### Adjusting volume per atom to reach a given pressure in GaN (CsCl type)

Task: find the volume per atom at which the pressure of GaN (CsCl type) reaches −3.4 GPa, within 0.6 GPa. Calculations with PBE in VASP 6.6.1 answer this. The available settings are limited to 9.793, 10.3, 10.323 and 10.614 Å³. No other values can be run.

A first calculation at 9.793 Å³ yields 9.1 GPa. The value is too high. Since a smaller volume means a higher pressure, the next run uses 10.323 Å³, which gives 0.2 GPa. A straight line through the last two runs reaches the target near 10.537 Å³. The nearest available setting, 10.614 Å³, gives −3.5 GPa. The result lies within the tolerance, and no further runs are needed.

For reference, the runs described above are tabulated below in chronological order.

\begin{tabular}{lr}
\hline
volume per atom (Å³) & pressure (GPa) \\
\hline
9.793 & 9.1 \\
10.323 & 0.2 \\
10.614 & -3.5 \\
\hline
\end{tabular}